# Finding the biaxial strain in the (001) plane at which Fe2PtRu (P4/mmm) attains a chosen volume per atom

The aim here is to find at which biaxial strain in the (001) plane the volume per atom of Fe2PtRu (P4/mmm) comes to 12.69 Å³, within 0.01 Å³. I answer this with PBEsol calculations in VASP 6.6.1. Calculations can be carried out only at the following settings: -0.5, 0, +0.5 and +1 %.

The first run, at 0 %, gave 12.75 Å³.

It is known that stretching a crystal usually gives it more volume. As my value so far was too high, I moved to -0.5 %, where the calculation gave 12.69 Å³. With this value inside the tolerance, I stopped the search after two runs in total.